Calculations with PET-OMAD-S, carried out in UPET, are used to find the biaxial strain in the (0001) plane at which Ru4Si3Ge (R3) has a density of 9.002 g/cm³, to within 0.020 g/cm³. At settings other than -2, -1, 0, +1 and +2 %, no runs could be done.

At −2 %, the first calculation yields 9.077 g/cm³.

It is known that stretching a crystal usually lowers its density. With the current value too high, the search therefore moves to −1 %, where the result is 8.961 g/cm³.

No available setting meets the tolerance. The target of 9.002 g/cm³ lies between the results for the neighbouring settings −2 % and −1 %, of which −1 % comes closer, at 8.961 g/cm³. A straight line through the two results reaches the target near −1.4 %.